## Finding the biaxial strain in the (001) plane that gives GaInP2 (P-4m2) a chosen volume per atom

This search looks for the biaxial strain in the (001) plane that gives GaInP2 (P-4m2) a volume per atom of 24.66 Å³. The tolerance is 0.05 Å³. Each run uses GFN1-xTB in tblite. Settings are fixed in advance. They are -1.5, 0, +1.5 and +3 %, and runs are possible at these only.

A first calculation at 0 % gives 24.06 Å³. The value so far is too low. It is known that stretching a crystal usually gives it more volume. The next setting is therefore +3 %. It gives 24.66 Å³. The target is met. The search ends here, after two runs.